## The band gap of crystals that contain aluminium: selection of a crystal with the wanted value

From 10 crystals that contain aluminium, a crystal with a band gap of 1.4 eV, within 0.2 eV, is to be found. Candidates are calculated singly with HSE06@PBE in GPAW 26.7.0. Relaxation of the crystal structures had been carried out with LDA in advance. For each candidate, the known mean atomic mass is given in the following table.

```
candidate           mean atomic mass (u)
ZnAlBS4 (I-4)                       33.1
Nb3AlGa2N8 (Pm)                     39.8
AlInO3 (R3c)                        38.0
AlGaO3 (R3c)                        28.9
Al3In3As5P (P3m1)                   69.2
YAlGaN3 (Cm)                        37.9
AlN (NiAs type)                     20.5
AlGa3Sb4 (Pc)                       90.4
Ba2TaAlO6 (P4/mmm)                  57.9
AlGa4InN6 (Cm)                      42.1
```

The choice is guided by a trend seen in earlier results for crystals that contain aluminium: as the mean atomic mass rises, the band gap mostly falls.

AlInO3 is calculated first, giving 4.3 eV. The result is too high. Ba2TaAlO6, whose mean atomic mass is higher at 57.9 u, follows and gives 2.7 eV. From a straight line through the two latest results, a mean atomic mass of about 74.1 u is expected. Of the remaining crystals, Al3In3As5P (69.2 u) is nearest, giving 1.4 eV. The search among the crystals ends here, since this one fulfils the condition.